**How the pressure can be chosen to give HfTi2Si3 (Cmmm) a required lattice parameter c**

This section shows how the pressure needed for a lattice parameter c of 11.3543 Å in HfTi2Si3 (Cmmm) can be found by calculation. We accept a deviation of 0.0060 Å and use r2SCAN in VASP. It should be kept in mind that runs are possible at 0, 4, 8 and 12 GPa and at no other settings.

A first calculation is made at 0 GPa. The result is 11.3763 Å. Our result is too high, and we use what is known to decide the next step. As pressure usually shortens the lattice parameters, the appropriate setting is 8 GPa. With it we obtain 11.3099 Å.

A straight line through the last two results reaches the target at about 2.7 GPa. The nearest available setting is 4 GPa, which gives 11.3585 Å. With this result the target is met within the tolerance. In total the search required three runs.

To close this part, the runs are shown once more in a single table, in the order in which they were done.

| pressure (GPa) | c (Å) |
|---|---|
| 0 | 11.3763 |
| 8 | 11.3099 |
| 4 | 11.3585 |